We look for a crystal among 13 crystals that contain gallium whose shear modulus is 38 GPa, to within 2 GPa. Each candidate is calculated in turn, using r2SCAN+rVV10 in VASP.

Earlier calculations provide one mean nearest-neighbour distance per candidate. The table lists these values.

```
candidate	structure	mean nearest-neighbour distance (Å)
GaSb	zinc blende	2.65
GaB5N6	P-62m	1.49
AlGaBiP	Pmm2	2.49
GaIn3N4	P-43m	2.04
AlGaTl2Se4	I-42m	2.61
Ba2ScGaO4F2	I4/mmm	2.17
AlGaSbP	Pmm2	2.46
Sc5GaN6	P-62m	2.08
GaIn3P4	P-43m	2.44
Y6AlGaC2	Fm-3m	2.63
Ga3AsP2	P3m1	2.37
GaN	P-6m2	1.85
Ga5BN6	P-62m	1.71
```

Earlier results for crystals that contain gallium show that those with a larger mean nearest-neighbour distance mostly have a lower shear modulus. This trend guides the choice of candidates. The calculation for GaIn3N4 comes first. It yields 62 GPa. The result exceeds the target. So we choose AlGaBiP, whose mean nearest-neighbour distance is larger at 2.49 Å. Its result is 35 GPa. A straight line through the last two results puts the target at a mean nearest-neighbour distance of about 2.44 Å. Of the crystals left, GaIn3P4 comes nearest with 2.44 Å, and it gives 39 GPa. This is the crystal that was looked for. No further candidates need to be checked.